Finding the strain along the line at right angles to a shortest lattice vector under uniaxial stress that gives CaCdCl4 (single layer) a chosen band gap

The aim is to find the strain along the line at right angles to a shortest lattice vector under uniaxial stress for which CaCdCl4 (single layer) has a band gap of 5.534 eV, with a tolerance of 0.002 eV. Each run is a calculation with HSE06 in VASP. The atomic positions and cell shapes were taken from a prior relaxation with PBE. Keep in mind that runs exist for -3, -1.5, 0, +1.5 and +3 % only.

At 0 %, the first run gives 5.500 eV. The result is below the target. A single run does not tell us the direction, so a second one follows at −3 %, giving 5.535 eV. This is within the tolerance, so the search stops here.